In this exercise, the elastic constant C44 of 8 crystals of space group I4/mmm that contain oxygen is calculated candidate by candidate with PBEsol in the unnamed plane-wave code, until one is found at 6 GPa within 1 GPa. The table below lists the formation energy of the candidates, as obtained in earlier calculations.

| candidate | formation energy (eV/atom) |
|---|---|
| Ca4Bi2O | -1.5740 |
| CsAgO | -0.7908 |
| Sr2AlO4 | -2.7470 |
| Pb4Bi2O | -0.2319 |
| Ba2Fe2Se2OF2 | -1.9859 |
| Ba8Bi4H2O | -1.1646 |
| Ba8As4H2O | -1.2024 |
| Ba8Sb4H2O | -1.2262 |

Earlier results for crystals of space group I4/mmm that contain oxygen show that those with a higher formation energy mostly have a lower elastic constant C44. This guides the choice of the next candidate.

We begin with Ba8Bi4H2O, for which the calculation gives 16 GPa.

The value lies above the target, which points to a crystal with a higher formation energy. For CsAgO, with -0.7908 eV/atom, the result is 5 GPa.

This meets the requirement, and the search is complete after two runs.